Which of 16 crystals of space group P3m1 that contain sulfur has a bulk modulus of 55 GPa, within 1 GPa? We calculate the bulk modulus one candidate at a time with PBEsol in the unnamed code.

The table shows the volume per atom of every candidate, taken from earlier calculations.

| candidate | volume per atom (Å³) |
|---|---|
| MgZnSeS | 22.5 |
| Zn6Te3Se2S | 24.6 |
| Cd4Te2SeS | 30.1 |
| Hg6Te3Se2S | 31.0 |
| Zn2CdHgS4 | 22.0 |
| Zn4SeS3 | 20.0 |
| Sn6Te2Se3S | 27.3 |
| In2CS | 20.6 |
| Zn2Cd2SeS3 | 22.6 |
| Zn3TeS2 | 22.0 |
| Cd6SeS5 | 25.3 |
| AlGaAg2S4 | 18.1 |
| Cd6Te3Se2S | 30.5 |
| Hg2SeS | 27.1 |
| Cd2HgS3 | 24.9 |
| Mg2Zn2TeS3 | 23.0 |

The choice follows a trend from earlier results for crystals of space group P3m1 that contain sulfur: where the volume per atom is larger, the bulk modulus is mostly lower.

1. For Zn2Cd2SeS3, the first candidate, we get 65 GPa.
2. The result is too high, so we move to a crystal with a larger volume per atom: Cd6SeS5, with 25.3 Å³. It gives 59 GPa.
3. By linear estimate from the last two results, the target lies near a volume per atom of 27.1 Å³. The closest remaining candidate, Hg2SeS at 27.1 Å³, gives 55 GPa.

The result identifies this crystal as the one sought, which completes the search.